To find which of 13 crystals that contain cadmium comes within 1.00 GPa of a shear modulus of 13.63 GPa, I ran MACE-MPA-0 in MACE 0.3.16 for one candidate at a time.

Below is the volume per atom of each candidate, taken from earlier calculations.

| candidate | structure | volume per atom (Å³) |
|---|---|---|
| Cd2SeS | R-3m | 22.252 |
| MgCdCu2O4 | Pm | 12.992 |
| Cd2SeS | P-4m2 | 28.208 |
| MgCdO2 | Cm | 14.430 |
| Mg3CdO4 | Pm | 13.245 |
| Zn3CdO4 | Cm | 13.459 |
| Cd2GeO4 | I-42d | 15.073 |
| MgZnCd2Sn4O12 | R3 | 12.583 |
| TlCdSbS | R3m | 32.474 |
| Mg2ZnCdO4 | Amm2 | 14.010 |
| In2CdGeO6 | P-6m2 | 13.818 |
| BaSrCd4As4 | P-3m1 | 27.415 |
| LaCd2SbO6 | R-3 | 14.573 |

For crystals that contain cadmium, earlier results show a lower shear modulus mostly in those with a larger volume per atom. The search follows this.

First candidate: LaCd2SbO6, giving 56.21 GPa. Above the target. TlCdSbS has a larger volume per atom, 32.474 Å³, and gives 12.07 GPa. The result is below the target, so I took Cd2SeS (P-4m2), with a smaller volume per atom of 28.208 Å³. It gives 13.40 GPa. This is the crystal I was looking for, so the search ends here.